The share of P replaced by As required for a given band gap of MgP4 (P2_1/c)

This entry determines the share of P replaced by As at which MgP4 (P2_1/c) attains a band gap of 0.77 eV, within a tolerance of 0.02 eV. The calculations use G0W0@r2SCAN and were run in VASP. All structures used here were first relaxed with HSE06. Calculations can be performed only at the following settings: 0, 12.5, 50, 75 and 100 %.

At 100 %, the starting point, the result is 0.73 eV.
A value that is too low at the extreme setting used first confines the search to one side. Accordingly, the next run is made at 50 % and gives 0.84 eV.
On a linear estimate from the preceding two runs, the target should be met near 82 %. The next run is at 75 %, the nearest setting available, and gives 0.78 eV.
The deviation from the target is within the tolerance, and the search ends here.